### Finding the biaxial strain in the (0001) plane that gives NiAs (NiAs type) a target volume per atom

Runs with PBEsol in VASP 6.6.1 are used to find the biaxial strain in the (0001) plane at which the volume per atom of NiAs (NiAs type) equals 14.057 Å³ within 0.030 Å³. Calculations are available only at the following settings: -2, -1, 0, +1 and +2 %.

Starting at −2 %, the run gives 13.611 Å³.

The value so far is too low. Since stretching a crystal usually gives it more volume, the next run moves to 0 %, which gives 13.886 Å³.

The linear estimate from the last two runs is about +1.2 %. We take +1 %, the nearest setting available, and obtain 14.037 Å³.

Here the result meets the tolerance, and the search ends.